## Which of the crystals that contain aluminium reaches a target effective electron mass

The aim is to find, among 11 crystals that contain aluminium, a crystal with an effective electron mass of 0.23 mₑ within 0.02 mₑ. Candidates are calculated one after another with PBE in SIESTA. These calculations start from structures that had already been relaxed with PBEsol. The minimum direct gap of each candidate is known from earlier calculations and is listed below.

```
candidate,minimum direct gap (eV)
AlInCdO4 (R3m),1.16
LaAl2BiO6 (R32),2.77
AlGa3In2N6 (P31m),1.37
MgAl4SnO8 (C2/m),1.63
AlGa2As3 (I-4m2),0.91
AlIn3O6 (Pm),0.81
LaYAl2O6 (P4/mmm),3.55
Zn3AlGaO6 (R3m),1.51
AlGa4Sb5 (R3m),0.30
LaAl2BO6 (R32),3.07
Sc3Al2InN6 (P3m1),1.39
```

Among crystals that contain aluminium, a larger minimum direct gap mostly goes with a larger effective electron mass, according to earlier results. The search uses this to choose the next candidate.

1. First in line is LaAl2BiO6, with a calculated value of 0.32 mₑ.
2. Since the value is too high, we turn to Zn3AlGaO6, with a smaller minimum direct gap of 1.51 eV. The result is 0.24 mₑ.

This is the crystal that was sought, and no further candidates need to be checked.